## Search among crystals of space group C2/m that contain oxygen for a target minimum direct gap

The task is to find which of 10 crystals of space group C2/m that contain oxygen has a minimum direct gap of 3.8 eV, within 0.1 eV. The minimum direct gap is calculated for one candidate at a time, with r2SCAN+D3(BJ) in VASP 6.6.1. A prior relaxation with PBEsol provided the structures for these calculations. The following table gives the mean atomic mass of each candidate, known beforehand.

```
candidate,mean atomic mass (u)
AgBiO2,87.21
Al2O3,20.39
Mg6ZnO7,23.09
Al2Ga2GeO8,30.31
AlInCu2O4,41.61
CaH2CClO3,17.19
SiGeO4,27.45
MgSiO3,20.08
GaInO3,46.51
In2Si2O7,36.16
```

The choice of candidates is guided by earlier results. For crystals of space group C2/m that contain oxygen, those with a higher mean atomic mass mostly have a smaller minimum direct gap.

1. The search starts with CaH2CClO3. The result is 4.1 eV.
2. The target is lower than this. A higher mean atomic mass is needed. Al2O3, with 20.39 u, yields 5.8 eV.
3. Contrary to the rule of thumb, Al2O3 moved the result away from the target. Other factors besides the mean atomic mass play a part. The search goes on from here. Since the value exceeded the target, GaInO3 was chosen for its higher mean atomic mass of 46.51 u. Its result was 2.1 eV.
4. The straight line through the last two results points to a mean atomic mass of about 34.51 u. The next candidate is In2Si2O7, at 36.16 u. Its value is 3.6 eV.
5. A linear estimate gives about 34.78 u for the mean atomic mass. Among the remaining crystals, Al2Ga2GeO8 at 30.31 u is nearest. It gives 3.7 eV.

The target of 3.8 eV is reached within the tolerance. This crystal is the answer, found after five runs.